### Pressure and the minimum direct gap of K2Se (antifluorite)

The task is to find the pressure that brings the minimum direct gap of K2Se (antifluorite) to 4.236 eV. A deviation of up to 0.020 eV is accepted. We use PBE0@PBE in GPAW. Before these calculations, the structures were relaxed with a different method, PBEsol. The available settings are 0, 1, 2 and 3 GPa. No others can be used.

We start at 3 GPa. The result is 4.378 eV. The search started from an extreme setting. That run gave a value that was too high. All remaining settings therefore lie on one side. The next choice was 2 GPa, which gave 4.242 eV. This matches the target within the tolerance, so the search ends after two runs.